At which share of Cr replaced by Ti does the lattice parameter a of Cr (bcc) reach 2.8522 Å, within 0.0020 Å? We answer this with SevenNet-l3i5 calculations in SevenNet. We can only run the calculation at 0, 3.12, 6.25 and 12.5 %. No other settings are available.

The first setting is 6.25 %. It gives 2.8704 Å. The value is too high. We do not yet know the direction, so a second run is made at 12.5 %. The result is 2.8960 Å. By a straight line through the last two runs, the target lies near 1.8 %. The nearest setting is 3.12 %. It yields 2.8618 Å. Fit a straight line to the last two points. It predicts the target at about 0.5 %. So we try 0 %, which gives 2.8529 Å. The result lies within the tolerance of the target value. We stop.

The following table collects the runs described above. The first run made is at the top.

| share replaced (%) | a (Å) |
|---|---|
| 6.25 | 2.8704 |
| 12.5 | 2.8960 |
| 3.12 | 2.8618 |
| 0 | 2.8529 |